The aim here is to find the share of Ni replaced by Co at which the lattice parameter b of Fe3Ni8Pt (Pmmm) reaches 3.591 Å, within 0.001 Å. This is done with calculations using MACE-MPA-0 in MACE. Calculations can only be carried out at the following settings: 0, 3.12, 6.25 and 12.5 %.

The value at 12.5 %, the first setting tried, is 3.585 Å. Since the first result was too low and it came from the setting at the very end of the range, the search had to move in the only direction left. This led to 3.12 %, which gave 3.591 Å. With 3.591 Å at 3.12 %, the target is met, and the search ends after two runs.